Which of 9 crystals with the rock-salt structure has a Young's modulus of 145 GPa, within 10 GPa? I calculate the Young's modulus with PBEsol in SIESTA, one candidate at a time. From earlier calculations I already have the mean nearest-neighbour distance for every candidate:

```
candidate  mean nearest-neighbour distance (Å)
ZnS                                       2.51
LaAs                                      3.06
ZrGe                                      2.72
HgTe                                      2.98
TaN                                       2.19
CdTe                                      2.98
YBi                                       3.12
ZrC                                       2.34
ZnTe                                      2.82
```

In earlier results for crystals with the rock-salt structure, the Young's modulus mostly went down when the mean nearest-neighbour distance went up. This guides the search. The first candidate is HgTe, with a Young's modulus of 59 GPa. Below the target. A crystal with a smaller mean nearest-neighbour distance comes next, ZrGe with 2.72 Å, giving 139 GPa. So the answer is ZrGe, with 139 GPa, reached after two runs.